Matching a target formation energy within crystals of space group P4/mmm

The task is to find, among 11 crystals of space group P4/mmm, one with a formation energy of -0.33 eV/atom ± 0.08 eV/atom. The candidates are calculated one after another with LDA in SIESTA 5.4.2.

Earlier calculations give the following values of mean nearest-neighbour distance for the candidates.

| candidate | mean nearest-neighbour distance (Å) |
|---|---|
| Li5AlTeN2 | 2.071 |
| BaPdO2 | 2.201 |
| NiRuSi4 | 2.343 |
| Co2PdRuSi8 | 2.317 |
| BaSrHf2O6 | 2.204 |
| TiNb4Ru5 | 2.681 |
| SbHF2 | 2.108 |
| AgPb | 3.058 |
| TiMoSi4 | 2.598 |
| MnFe2Co | 2.393 |
| Co2NiRuSi8 | 2.307 |

Earlier results for crystals of space group P4/mmm show that those with a larger mean nearest-neighbour distance mostly have a higher formation energy. This guides the choice of candidates.

The first candidate is AgPb. Its formation energy comes out as 0.15 eV/atom. The value is too high. Moving to a smaller mean nearest-neighbour distance, we calculate TiNb4Ru5, whose mean nearest-neighbour distance is 2.681 Å, and obtain -0.30 eV/atom. This crystal is the one sought, and the search ends.